# A crystal among crystals of space group P4mm that contain iodine with the target band gap

My goal was to find, among 8 crystals of space group P4mm that contain iodine, one whose band gap comes to 3.85 eV within 0.10 eV. I ran PBE calculations in GPAW 26.7.0 for one candidate at a time.

For each candidate, the volume per atom is known from calculations done before:

```
candidate  volume per atom (Å³)
CsSrICl2                   43.6
Zr2Ge2PI                   21.0
RbNaICl                    39.4
NaBiI2F2                   27.2
RbNaHI                     35.1
KNaHI                      32.6
CsNaHI                     38.1
NaAgHI                     24.2
```

Earlier results for crystals of space group P4mm that contain iodine show that those with a larger volume per atom mostly have a larger band gap, so I used that to guide my choice.

First up was CsNaHI, at 3.07 eV. Too low. Next I took CsSrICl2, whose volume per atom is larger (43.6 Å³), and got 4.42 eV. The last two points, on a straight line, suggest a volume per atom of about 41.3 Å³. Among those left, RbNaICl is nearest with 39.4 Å³. It came out at 3.72 eV. After three runs, I have to stop the search without a match. Going by the results so far and the rule I used to pick candidates, the crystal we want should have a volume per atom between 39.4 Å³ and 43.6 Å³, but none of the candidates I haven't tried yet falls in that range. The closest I got was RbNaICl's, at 3.72 eV.